At which strain along [100] under uniaxial stress does the maximum zone-centre phonon frequency without LO shift of HfTiO4 (P2_1/c) come to 787 cm⁻¹, within 1 cm⁻¹? This is determined with PBEsol in the unnamed plane-wave code. Computations were restricted to -2, -1, 0, +1 and +2 %.

We start at 0 %, which gives 793 cm⁻¹. The result is above the target. To find the direction, a second run is made at -2 %, which gives 798 cm⁻¹. From a straight line through the last two results, the target lies at about +2.4 %. We run at +2 %, the nearest setting available, and obtain 787 cm⁻¹. This lies within tolerance, so the search stops after three runs.